### Matching a wanted band gap within a set of crystals of space group C2/m

Among 14 crystals of space group C2/m, we look for one with a band gap of 6.11 eV, to within 0.30 eV. Calculations use GLLB-SC in GPAW, one candidate per run. These calculations start from structures that had already been relaxed with PBE. For each candidate, the mean atomic mass is known in advance:

| candidate | mean atomic mass (u) |
|---|---|
| Ge3Sn2Te5 | 109.3 |
| Mg5ZnO6 | 23.6 |
| HfTi3O8 | 37.5 |
| Sc2Si2O7 | 23.5 |
| Hf3SiO8 | 57.6 |
| Pb6SeS5 | 123.5 |
| Mg3Zn2O5 | 28.4 |
| SiGe3O8 | 31.2 |
| Ca4AsPI2 | 65.0 |
| Sr2InSbN4 | 58.5 |
| Pb6Te5Se | 163.3 |
| Na3HF2 | 18.0 |
| CsRbLi4Cl6 | 38.2 |
| Ti3Bi4O12 | 61.7 |

Earlier results for crystals of space group C2/m point to a trend. A higher mean atomic mass mostly comes with a smaller band gap, so we pick candidates accordingly.

1. First up is Sr2InSbN4, which gives 1.53 eV.
2. Because the result is too low, Na3HF2 is calculated next. Its mean atomic mass of 18.0 u is lower, and it yields 8.51 eV.
3. The linear estimate from the last two results points to a mean atomic mass near 31.9 u. The nearest remaining crystal is SiGe3O8 (31.2 u), which gives 3.85 eV.
4. A linear estimate based on the last two results gives a mean atomic mass of about 24.8 u. The closest remaining candidate, Mg5ZnO6 with 23.6 u, gives 6.09 eV.

The value is within the tolerance, so the search ends with this crystal after four runs.